Selecting from crystals that contain manganese by Fermi velocity

The question is which of 10 crystals that contain manganese has a Fermi velocity of 4.15 ×10⁵ m/s to within 0.20 ×10⁵ m/s. The Fermi velocity is obtained candidate by candidate from r2SCAN calculations in GPAW.

Earlier calculations provide the mean nearest-neighbour distance for each of the candidates, which we collect in the table below.

| candidate | structure | mean nearest-neighbour distance (Å) |
|---|---|---|
| Mn2Al | I4/mmm | 2.4021 |
| MnAlCu2 | Heusler | 2.5661 |
| MnGaPd2 | Heusler | 2.6722 |
| MnAu2Sn | Heusler | 2.8990 |
| MnGaCo2 | Heusler | 2.4651 |
| MnGaPt2 | Heusler | 2.6837 |
| MnPd2Sn | Heusler | 2.7722 |
| MnAl2 | P4/mmm | 2.5253 |
| MnCo | WC type | 2.4164 |
| MnGaNi2 | Heusler | 2.5017 |

Earlier results for crystals that contain manganese show that those with a larger mean nearest-neighbour distance mostly have a higher Fermi velocity, and we use this to guide the choice of the next candidate. The search starts with MnAlCu2, for which the result is 8.45 ×10⁵ m/s. The value is too high. A smaller mean nearest-neighbour distance should help, so we take Mn2Al, whose mean nearest-neighbour distance is 2.4021 Å, and obtain 2.28 ×10⁵ m/s. A linear estimate based on the last two results gives a mean nearest-neighbour distance of about 2.4518 Å, and MnGaCo2, with 2.4651 Å, is closest among the remaining candidates. Its result is 2.26 ×10⁵ m/s. The result for MnGaCo2 does not follow the expected trend and lies further from the target. So the mean nearest-neighbour distance is not all that counts, and the search goes on. Since the result is below the target, we turn to a crystal with a larger mean nearest-neighbour distance, namely MnAl2 (2.5253 Å). It gives 5.24 ×10⁵ m/s. A straight line through the last two results puts the target at a mean nearest-neighbour distance of about 2.5033 Å. Of the candidates left, MnGaNi2 comes nearest with 2.5017 Å, and it gives 4.14 ×10⁵ m/s. This is the crystal we were looking for, so the search ends here after five runs.